Search for the pressure at which NaF (rock salt) reaches a target lattice parameter a

For NaF (rock salt), the pressure is varied until the lattice parameter a is 4.456 Å within 0.006 Å. All runs use r2SCAN+rVV10 in VASP. Calculations can be run at 0, 1.5, 3, 4.5 and 6 GPa only.

Starting at 0 GPa gives 4.551 Å. The value so far is too high. Since pressure usually shortens the lattice parameters, the next run uses 3 GPa, which gives 4.485 Å. A straight line through the last two runs reaches the target at about 4.3 GPa. The nearest available setting, 4.5 GPa, gives 4.455 Å. This meets the target within the tolerance. The search ends after three runs.

All runs described above are listed below in the order in which they were made.

| pressure (GPa) | a (Å) |
|---|---|
| 0 | 4.551 |
| 3 | 4.485 |
| 4.5 | 4.455 |